The question here is at which biaxial strain in the (0001) plane the density of Ti4MoN5 (R-3m) reaches 6.07 g/cm³, within 0.01 g/cm³, and calculations with PET-OMat-S in UPET are used to answer it. Only the settings -2, -1, 0, +1 and +2 % are open to calculation, which means that the value in question has to be located within this fixed set.

The first run, at 0 %, gives 6.12 g/cm³.
It is known that stretching a crystal usually lowers its density. With the current value too high, this fixes the side on which the search must continue, and the run with +1 % returned 6.07 g/cm³.
This meets the target 6.07 g/cm³ within the tolerance, which concludes the search after two runs.